Find one of 10 films with (11-20) faces whose ionisation energy is 5.67 eV, within 0.10 eV. You compute the candidates one after another using r2SCAN in the unnamed plane-wave code.

The following table shows, for each candidate, the band gap that earlier calculations report.

```
candidate         crystal structure                    film  band gap (eV)
GaBSb2(11-20)                   R3m                   4.0 Å            1.1
YScInN3(11-20)                 P3m1                   8.4 Å            1.0
La2MgMnO6(11-20)                R-3                  11.0 Å            1.9
InGaZnO4(11-20)                 R3m                   8.4 Å            1.9
Cd4TeS3(11-20)                 R-3m                   7.8 Å            0.6
Al3InBAs5(11-20)                R3m                   5.9 Å            0.3
K2PtC2(11-20)                 P-3m1                   7.6 Å            0.5
MgSiN2(11-20)                  P3m1                   7.7 Å            2.1
Al8SiGeC4(11-20)                  –  7 Å, Ge at the surface            0.5
LiCuS(11-20)               P6_3/mmc                   9.7 Å            2.5
```

For films with (11-20) faces, previous calculations show that band gap and ionisation energy mostly rise together. A larger band gap thus points to a higher ionisation energy, and we choose accordingly. K2PtC2(11-20) comes first, with an ionisation energy of 2.61 eV. To raise the value, you take LiCuS(11-20), with a larger band gap (2.5 eV), and obtain 5.64 eV. That matches the target of 5.67 eV, and the search ends after two runs.